The strain along [110] under uniaxial stress is sought at which the Fermi velocity of Si (I4_1/amd) comes to 12.854 ×10⁵ m/s, to within 0.020 ×10⁵ m/s. Runs use PBEsol with VASP 6.6.1. The entries for this crystal cover 0, +1.5, +3 and +4.5 % and no other settings.

A first calculation at +4.5 % yields 12.933 ×10⁵ m/s.

Because the first run, at the end of the range, gave too high a value, all remaining candidates lie on one side. The next is +3 %, with a result of 12.810 ×10⁵ m/s.

Neither +3 % nor +4.5 %, two neighbouring settings, gives a result within the tolerance, although the target of 12.854 ×10⁵ m/s lies between them. Setting +3 % is closer, with 12.810 ×10⁵ m/s. The target would be reached at about +3.5 % on a straight line between the two.